To find which of 11 point defects in crystals that contain gallium has a maximum gap near the Fermi level of 0.64 eV within 0.05 eV, calculations with PBEsol in Quantum ESPRESSO 7.5 were carried out candidate by candidate.

The change in volume per atom of each candidate, as known from earlier calculations, is listed in the following table.

| candidate | crystal structure | defect | change in volume (%) |
|---|---|---|---|
| GaInO3 | C2/m | 16.7% F | 5.76 |
| Ga2O3 | R-3c | 25% Cd | 8.51 |
| YGaN2 | P-4m2 | Sc-doped, cell of 32 atoms | -1.52 |
| Al3Ga4SbAs6 | I-4m2 | 16.7% C | -8.60 |
| GaAl3N4 | P3m1 | Ge-doped, cell of 32 atoms | 1.08 |
| AlGa2N3 | Cmc2_1 | Pb-doped, cell of 24 atoms | 5.75 |
| GaP | zinc blende | 12.5% Ge | 1.65 |
| AlGa5N6 | R3 | 10% Fe | 0.14 |
| ScGaN2 | R-3m | Y-doped, cell of 28 atoms | 2.28 |
| GaIn2P3 | P3m1 | Mg-doped, cell of 24 atoms | -0.69 |
| AlGaIn2P4 | P-4m2 | Hg-doped, cell of 32 atoms | 1.06 |

Earlier results for point defects in crystals that contain gallium show that those with a larger change in volume per atom mostly have a larger maximum gap near the Fermi level. This relation was used to guide the choice of candidates.

The calculation for Al3Ga4SbAs6 with 16.7% C, taken first, gave 0.36 eV.

As the value fell short of the target, Sc-doped YGaN2, whose change in volume per atom is larger at -1.52 %, was calculated next and gave 0.59 eV.

Since the result corresponds to the target of 0.64 eV, this crystal was taken as the one sought.